**Cu3AsSe3S (R3m): setting the volume per atom by adjusting the pressure**

To find the pressure at which Cu3AsSe3S (R3m) has a volume per atom of 20.3 Å³ (within 0.1 Å³), I did a series of PET-MAD-S 1.6 runs with UPET. Bear in mind that the only settings available for runs are 0, 1, 2 and 4 GPa.

A first calculation at 0 GPa came out at 20.6 Å³.

So far the value had come out too high. As pressure lowers the volume per atom, the sensible next step was 1 GPa, and that run gave 20.3 Å³. That falls within the tolerance, so no further runs were needed.